The target is a volume per atom of 14.35 Å³ for Pd2Ge (P-62m), within 0.07 Å³, and the variable to adjust is the share of Ge replaced by Si. Each run was a calculation with PET-OMAD-S in UPET. The calculations were limited to the settings 0, 33.3, 66.7 and 100 %. Any answer therefore refers to one of these values rather than to a point in between.

The first run, at 100 %, gives 13.87 Å³. The first run used the setting at one end of the available range, and the value it gave was too low. This meant that only the settings on one side of it were left to try, so the next run used 33.3 %, which gave 14.49 Å³. The results at 33.3 % and 100 % are on either side of the target, so 66.7 % was chosen next. This gives 14.15 Å³. None of the available settings met the tolerance. The target, 14.35 Å³, lies between the results for 33.3 % and 66.7 %, two neighbouring settings, and 33.3 % comes closest with 14.49 Å³. Drawing a straight line between the two results gives an estimate of about 47 % for the target.